**A target ionisation energy among films with (110) faces**

The goal is an ionisation energy of 5.2 eV, with a tolerance of 0.1 eV, among 15 films with (110) faces. We work through them one by one with PBE calculations in VASP. Before these calculations, the crystal structures had already been relaxed with PBEsol. We can start from what earlier calculations tell us, namely the band gap of each candidate:

```json
[
  {"candidate": "CaTe(110)", "crystal structure": "–", "film": "9 Å, Ca at the surface", "band gap (eV)": 1.580},
  {"candidate": "TiO2(110)", "crystal structure": "I4_1/amd", "film": "4.0 Å", "band gap (eV)": 1.848},
  {"candidate": "CaCl2(110)", "crystal structure": "fluorite", "film": "7.0 Å", "band gap (eV)": 4.289},
  {"candidate": "ZnS(110)", "crystal structure": "zinc blende", "film": "17.1 Å", "band gap (eV)": 2.381},
  {"candidate": "Sc2Si2O7(110)", "crystal structure": "C2/m", "film": "10.2 Å", "band gap (eV)": 4.253},
  {"candidate": "CdS(110)", "crystal structure": "zinc blende", "film": "8.2 Å", "band gap (eV)": 1.750},
  {"candidate": "ZnF2(110)", "crystal structure": "rutile", "film": "10.0 Å", "band gap (eV)": 3.059},
  {"candidate": "InSb(110)", "crystal structure": "zinc blende", "film": "9.2 Å", "band gap (eV)": 0.735},
  {"candidate": "YScN2(110)", "crystal structure": "P4/mmm", "film": "4.7 Å", "band gap (eV)": 0.352},
  {"candidate": "Ba3Sr2S5(110)", "crystal structure": "–", "film": "11 Å, Sr at the surface", "band gap (eV)": 1.652},
  {"candidate": "GaInP2(110)", "crystal structure": "I-42d", "film": "8.0 Å", "band gap (eV)": 1.306},
  {"candidate": "TaBiO4(110)", "crystal structure": "I4_1/amd", "film": "7.9 Å", "band gap (eV)": 3.073},
  {"candidate": "MgV2O6(110)", "crystal structure": "C2/m", "film": "9.8 Å", "band gap (eV)": 2.486},
  {"candidate": "HgTe(110)", "crystal structure": "zinc blende", "film": "6.9 Å", "band gap (eV)": 0.762},
  {"candidate": "InN(110)", "crystal structure": "zinc blende", "film": "8.8 Å", "band gap (eV)": 0.467}
]
```

Earlier results for films with (110) faces show that those with a larger band gap mostly have a higher ionisation energy. That gives us a way to choose the next candidate.

For the first run we take CaCl2(110) and get 6.0 eV. The value is above the target, so we move to TaBiO4(110), with its smaller band gap of 3.073 eV. It gives 7.3 eV. The rule of thumb doesn't hold for TaBiO4(110): the result got further from the target, so other things matter besides the band gap. Since that's too high, we look for a smaller band gap. For GaInP2(110) the band gap is 1.306 eV, and the result is 5.3 eV. This result falls within the tolerance, which makes this crystal the one being looked for.